# Finding the share of F replaced by H that sets the refractive index at 589 nm of CaF2 (fluorite)

This search looks for the share of F replaced by H at which the refractive index at 589 nm of CaF2 (fluorite) comes to 1.89, within 0.01. Each run uses HSE06 in VASP 6.6.1. Only the values 0, 37.5, 50, 87.5 and 100 % can be sampled in the calculations.

At 0 %, the first run gives 1.42. Run one used the outermost setting, and the value came out too low. The remaining settings are all on one side. The search moved to 37.5 %. This run gave 1.56. The direction was right, but the step was too small. A run further on, at 87.5 %, gives 1.86. The step went the right way. Going further, to 100 %, gives 1.89. The result is within the tolerance, so the search stops. In total we made four runs.

The table below lists all runs in the order in which they were made.

<table>
<tr><th>share replaced (%)</th><th>refractive index at 589 nm</th></tr>
<tr><td>0</td><td>1.42</td></tr>
<tr><td>37.5</td><td>1.56</td></tr>
<tr><td>87.5</td><td>1.86</td></tr>
<tr><td>100</td><td>1.89</td></tr>
</table>